## Screening crystals that contain nitrogen for a target mean nearest-neighbour distance

We sought which of 13 crystals that contain nitrogen has a mean nearest-neighbour distance of 2.1775 Å, within 0.0200 Å, calculating the mean nearest-neighbour distance one candidate at a time with MACE-MPA-0 in MACE 0.3.16. For every candidate, the mean atomic mass was available beforehand and is given below.

| candidate | structure | mean atomic mass (u) |
|---|---|---|
| Al3AsPN | P3m1 | 33.5 |
| MgSi2GeN4 | I-4 | 26.1 |
| V3Ga3N8 | P-6 | 33.9 |
| Ti4Al2CN | P-6m2 | 33.9 |
| LaSc4InN6 | C2/m | 43.1 |
| Ti2CN | Pmmm | 30.4 |
| SiGeN2O | Cc | 28.9 |
| TaMo2N3 | R32 | 69.1 |
| Zr2Nb3CN4 | Immm | 52.9 |
| Nb3VN4 | Pm-3m | 48.2 |
| Cr2Mo2CN3 | P-3m1 | 43.7 |
| InNi3N | Pm-3m | 61.0 |
| LuInN2 | P4/mmm | 79.5 |

Among crystals that contain nitrogen, a higher mean atomic mass has mostly gone with a larger mean nearest-neighbour distance in earlier results, and the choice of candidates is guided by this. We began with Ti2CN, whose mean nearest-neighbour distance comes out as 2.1228 Å. As the result is too low, V3Ga3N8 was taken next because of its higher mean atomic mass, 33.9 u, and it gives 1.8070 Å. The value for V3Ga3N8 departs further from the target, against the expected trend, so the mean atomic mass is evidently not the only factor. Since the result falls short of the target, we moved to a higher mean atomic mass and calculated TaMo2N3 (69.1 u), obtaining 2.1850 Å. With this result, the search has found the crystal it was looking for, after three runs.